Which of 9 crystals that contain oxygen has a volume per atom of 21.9 Å³, within 0.5 Å³? The candidates are calculated one by one with PBE in the unnamed plane-wave code. For all candidates, the mean atomic mass is available beforehand. The values are as follows.

```
candidate	structure	mean atomic mass (u)
MgZn4O	P6/mmm	50
AlO2	Cmcm	20
Al2PO	P-6m2	25
Zn6O	P-3m1	58
FeO	R-3m	36
Hf6Al2O15	P2	59
SnBi3O	P6/mmm	152
KHfO2	P-6m2	62
Mg2Ti3O3	P1	30
```

The choice is guided by earlier results for crystals that contain oxygen, in which those with a higher mean atomic mass mostly also have a larger volume per atom.

A first calculation for Mg2Ti3O3 yields 13.3 Å³. The result lies below the target. Moving to a higher mean atomic mass, the next candidate is KHfO2, at 62 u, and it gives 22.1 Å³. The search is complete, since this crystal meets the target, 21.9 Å³.